At what biaxial strain in its plane does the ionisation energy of InSe (single layer) come to 6.082 eV, within 0.009 eV? To answer this, we carried out PW91 calculations with PySCF 2.15.1. Before these calculations, the structures were relaxed with a different method, PBEsol. Runs could be performed only at -1.5, -0.75, 0, +0.75 and +1.5 %.

We started at 0 %, which gives 5.990 eV. This lies below the target. To learn in which direction the value changes, a second run was made at +1.5 %, giving 5.907 eV. The linear estimate based on the last two runs is about −1.66 %. At −1.5 %, the nearest setting available, the result is 6.079 eV. That result lies within the tolerance, so the search stops after three runs.